Screening crystals of two elements for a target elastic constant C11

This search covers 10 crystals of two elements. The aim is an elastic constant C11 of 583.88 GPa, within 20.00 GPa, calculated with vdW-DF-cx in SIESTA, one crystal after another. Earlier calculations give the mean nearest-neighbour distance for each candidate, listed in the table below.

| candidate | mean nearest-neighbour distance (Å) |
|---|---|
| YAl3 (Cu3Au type) | 3.001 |
| VRu (CsCl type) | 2.584 |
| Si3Ge (P-4m2) | 2.392 |
| ZnSe (zinc blende) | 2.446 |
| SnTe2 (R-3m) | 3.029 |
| ZrN (rock salt) | 2.286 |
| TaRh3 (Cu3Au type) | 2.730 |
| HfN (rock salt) | 2.260 |
| YI (P-3m1) | 3.101 |
| ZrO2 (fluorite) | 2.203 |

Earlier results for crystals of two elements show that those with a larger mean nearest-neighbour distance mostly have a lower elastic constant C11. This guides the choice of candidates.

Starting candidate HfN. Result: 608.72 GPa. We need a lower value and turn to ZrN, with a larger mean nearest-neighbour distance of 2.286 Å. It returns 588.98 GPa. That matches 583.88 GPa, and the search ends with this crystal after two runs.